Using Quantum ESPRESSO with PBEsol, I searched for the biaxial strain in the (0001) plane at which the density of Nb3MoN4 (P-6m2) comes to 8.588 g/cm³, within 0.009 g/cm³. The runs are limited to the following settings: 0, +0.5, +1 and +1.5 %.

First run at 0 %: 8.709 g/cm³. Stretching a crystal usually lowers its density. Given that the value is too high, +0.5 % is the sensible next setting, and it gives 8.648 g/cm³. Drawing a straight line through the last two results puts the target near +0.99 %. I ran the nearest setting, +1 %, and got 8.588 g/cm³. Close enough to the target of 8.588 g/cm³. Done after three runs.